Tuning the mean nearest-neighbour distance of MgGeN2 (R-3m) by biaxial strain in the (0001) plane

The aim is to find the biaxial strain in the (0001) plane that brings the mean nearest-neighbour distance of MgGeN2 (R-3m) to 2.103 Å, to within 0.002 Å. Each run is a calculation with MACE-MPA-0+D3(BJ) in MACE 0.3.16. Calculations are available only at -2, -1, 0, +1 and +2 %.

The first run, at 0 %, gives 2.091 Å. So far the value is too low. It is known that stretching a crystal usually moves its atoms apart, and this points to +2 % as the next setting. The calculation there gives 2.115 Å.

The last two runs, joined by a straight line, point to about +1.0 %. The nearest setting on offer is +1 %. It gives 2.103 Å. That is close enough to the target of 2.103 Å, and the search stops here.

The table below lists all of these runs in the order in which they were made.

| strain (%) | mean nearest-neighbour distance (Å) |
|---|---|
| 0 | 2.091 |
| 2 | 2.115 |
| 1 | 2.103 |